# The mean nearest-neighbour distance of Ni7IrSi6Ge2 (Pm) as a function of the biaxial strain in the (001) plane

To determine the biaxial strain in the (001) plane at which Ni7IrSi6Ge2 (Pm) attains a mean nearest-neighbour distance of 2.315 Å, within 0.001 Å, a series of MACE-MPA-0 calculations was carried out in MACE. Only the settings 0, +1, +2 and +3 % can be examined, as the runs are restricted to these values.

The value obtained at +3 %, the starting point, is 2.333 Å. It is known that stretching a crystal usually moves its atoms apart. As the result so far was too high, the search continued with +2 %, yielding 2.327 Å. From the last two runs, a linear estimate puts the target at roughly 0.0 %. The closest setting that can be used is 0 %, where the value is 2.315 Å. This lies within the tolerance, and the search ended there.